We asked at which strain along [0001] under uniaxial stress the mean nearest-neighbour distance of GaAs (wurtzite) reaches 2.4534 Å, to within 0.0004 Å, and answered this with bond-order calculations in LAMMPS 22 Jul 2025. Only the settings -0.75, 0, +0.75 and +1.5 % are accessible in these calculations.

The search begins at 0 %, with a result of 2.4526 Å. At this point the value is too low. It is known that stretching a crystal usually moves its atoms apart. Following this, we chose +0.75 %, which gives 2.4536 Å. This value is close enough to the target of 2.4534 Å, and no further runs are needed.